The pressure that gives ZrHf3O8 (Cmmm) a chosen density

The density of ZrHf3O8 (Cmmm) should come to 10.00 g/cm³, within 0.03 g/cm³. The pressure that achieves this is sought with MACE-MPA-0 in MACE 0.3.16. At 0, 5, 10 and 15 GPa a run is possible, and at no other setting.

Starting at 0 GPa yields 9.48 g/cm³.

The value so far is too low. Since pressure raises the density, the next setting is 10 GPa. It gives 9.84 g/cm³.

From the last two runs, a linear estimate gives roughly 14.4 GPa. 15 GPa is the nearest setting on offer, and it yields 10.00 g/cm³.

Close enough to 10.00 g/cm³. The search stops after three runs.